**Exercise: screening crystals that contain sodium for a target minimum direct gap**

We are given 12 crystals that contain sodium. We look for one whose minimum direct gap equals 1.4 eV to within 0.2 eV. Each candidate is calculated separately with PBEsol in Quantum ESPRESSO. The mean atomic mass of each candidate is already known. It is listed below.

| candidate | structure | mean atomic mass (u) |
|---|---|---|
| NaLiTa2O6 | Amm2 | 49 |
| Na6LiCuS4 | C2/m | 28 |
| NaGaSe2 | I4/mcm | 63 |
| NaF | P6_3/mmc | 21 |
| BaNaHfBiO6 | F-43m | 64 |
| Na3TaS4 | P-43m | 47 |
| NaTlO2 | R-3m | 65 |
| Na3Cu5O4 | Cm | 38 |
| Na3PS4 | I-43m | 29 |
| NaBF4 | Cmcm | 18 |
| NaSbSe2 | R-3m | 76 |
| NaLiTa2O6 | Pmm2 | 49 |

We can use a trend found in earlier results for crystals that contain sodium. In these crystals, the minimum direct gap is mostly smaller where the mean atomic mass is higher. That guides our choice. First we take Na3TaS4. Its minimum direct gap is 3.4 eV. That value is too high. A higher mean atomic mass should help, so we try BaNaHfBiO6 (64 u). The result is 1.4 eV. This is within the tolerance. So this crystal is the one we were looking for.